## Selecting a crystal from crystals of two elements by its effective electron mass

Which of 13 crystals of two elements has an effective electron mass of 0.83 mₑ, within 0.02 mₑ? I calculate the effective electron mass with PBEsol+D3(BJ) in SIESTA, one candidate at a time.

The band gap of each candidate is known from earlier calculations and is listed below.

```
candidate  structure  band gap (eV)
LiC             Immm          2.837
ZnS         wurtzite          2.542
SnO2          P6_222          1.731
Na2S          rutile          1.990
Cu2Se          Pn-3m          1.802
SiO2          P6_222          5.638
MgS        rock salt          2.732
MgO        rock salt          4.676
PF5         P6_3/mmc          7.094
GaS              R3m          1.289
P3N5            Imm2          2.481
AgCl       rock salt          0.948
Li2S          rutile          2.593
```

For crystals of two elements, earlier results link a larger band gap to a larger effective electron mass in most cases. I pick candidates with this in mind. My first run is for SnO2, and the result is 0.40 mₑ. Since this falls short, the next candidate should have a larger band gap. I choose MgO, at 4.676 eV, and get 0.34 mₑ. The rule of thumb fails for MgO: its result is further from the target. So the band gap does not settle it, and I keep searching. With the result below the target, we turned to PF5, whose band gap of 7.094 eV is larger, and found 0.88 mₑ. Too high, so I move to a smaller band gap and pick SiO2 (5.638 eV). The result is 0.84 mₑ. That matches the target of 0.83 mₑ within the tolerance, and I stop after four runs.